For CdPbS2 (P3m1), the question is which pressure brings the lattice parameter a to 4.15 Å, within 0.01 Å. This is answered by calculations with SevenNet-l3i5 in SevenNet 0.13.0. Runs are limited to 0, 1.5, 3 and 4.5 GPa, and no intermediate settings are available.

Starting at 4.5 GPa, we obtain 4.09 Å. Physically, pressure usually shortens the lattice parameters. As the value so far is too low, the next run was made with 3 GPa, which yields 4.15 Å. The result is within the tolerance of the target value, so no further runs are needed.